To identify which of 11 crystals with the wurtzite structure has an elastic constant C11 of 128.3 GPa, within 3.0 GPa, candidates are calculated singly with SevenNet-0 in SevenNet.

The table lists the mean nearest-neighbour distance of the candidates, as obtained in earlier calculations.

<table>
<tr><th>candidate</th><th>mean nearest-neighbour distance (Å)</th></tr>
<tr><td>AlP</td><td>2.3819</td></tr>
<tr><td>MgSe</td><td>2.5978</td></tr>
<tr><td>CdSe</td><td>2.6892</td></tr>
<tr><td>BeTe</td><td>2.4558</td></tr>
<tr><td>CuH</td><td>1.7284</td></tr>
<tr><td>CuO</td><td>1.9392</td></tr>
<tr><td>BeS</td><td>2.1103</td></tr>
<tr><td>CdO</td><td>2.2261</td></tr>
<tr><td>AlAs</td><td>2.4832</td></tr>
<tr><td>CdS</td><td>2.5733</td></tr>
<tr><td>SiGe</td><td>2.4272</td></tr>
</table>

Earlier results for crystals with the wurtzite structure show that a larger mean nearest-neighbour distance mostly comes with a lower elastic constant C11. This trend guides the choice of candidates.

The calculation for AlAs, chosen first, gives an elastic constant C11 of 114.7 GPa. Since the value falls short of the target, a crystal with a smaller mean nearest-neighbour distance is chosen next. This is AlP, at 2.3819 Å, which gives 129.2 GPa. The result agrees with the target of 128.3 GPa within the tolerance. The search ends with this crystal.